Tin-doped crystals that contain silicon: locating a crystal with a prescribed substitution energy

We searched 13 tin-doped crystals that contain silicon for a crystal whose substitution energy equals 2.299 eV to within 0.080 eV, calculating one candidate at a time with PBE in VASP 6.6.1. Previously calculated values of the change in volume per atom for the candidates are summarised below.

| candidate | crystal structure | defect | change in volume (%) |
|---|---|---|---|
| Si7Ge3 | C2 | Sn-doped, cell of 30 atoms | 1.628 |
| SiGeO4 | P-42_1m | Sn-doped, cell of 24 atoms | 3.964 |
| Nb4FeSi | P4/mcc | Sn-doped, cell of 24 atoms | 2.867 |
| CaAlSi | P-6m2 | Sn-doped, cell of 24 atoms | 2.406 |
| ZrSi2Ge3N8 | Imm2 | Sn-doped, cell of 28 atoms | 2.609 |
| NiSi | Pnma | Sn-doped, cell of 32 atoms | 2.600 |
| NaAlSi | Cmme | Sn-doped, −1% biaxial strain in the (110) plane, cell of 24 atoms | 1.539 |
| VCo2Si6 | P-3m1 | Sn-doped, cell of 36 atoms | 1.919 |
| WSi2 | I4/mmm | Sn-doped, cell of 27 atoms | 2.616 |
| Si5Ge | C2/m | Sn-doped, cell of 24 atoms | 2.047 |
| Si3N4 | P6_3/m | Sn-doped, cell of 28 atoms | 4.226 |
| CoNiSi4 | R-3m | Sn-doped, cell of 24 atoms | 3.836 |
| SrAl2Si2 | P-3m1 | Sn-doped, cell of 30 atoms | 1.412 |

The choice was guided by earlier results for tin-doped crystals that contain silicon, in which a larger change in volume per atom mostly went with a higher substitution energy.

1. Starting with Sn-doped SrAl2Si2, we obtained 0.709 eV.
2. The value was below the target. A crystal with a larger change in volume per atom, Sn-doped WSi2 at 2.616 %, was calculated next and yielded 2.278 eV.

This value agreed with the target of 2.299 eV within the tolerance, and the crystal was taken as the one sought.